The question to be answered is at which biaxial strain in the (010) plane the volume per atom of ZnCdO2 (Pmc2_1) reaches 14.112 Å³, within 0.010 Å³. It is answered by calculations with PBEsol in VASP 6.6.1. The settings at which a calculation may be performed are restricted to 0, +0.75, +1.5 and +2.25 %.

A starting value of 13.897 Å³ is obtained at 0 %. The next setting is fixed by the observation that stretching a crystal usually gives it more volume. As the present value is too low, the run is made at +1.5 %. It gives 14.040 Å³. The linear estimate from the last two runs is about +2.26 %. Since +2.25 % is the nearest available setting, it is chosen, and it gives 14.108 Å³. The result agrees with the target within the tolerance, so the search is stopped after three runs.

For reference, every run is summarized below in the order of execution.

```
strain (%)  volume per atom (Å³)
0                         13.897
1.5                       14.040
2.25                      14.108
```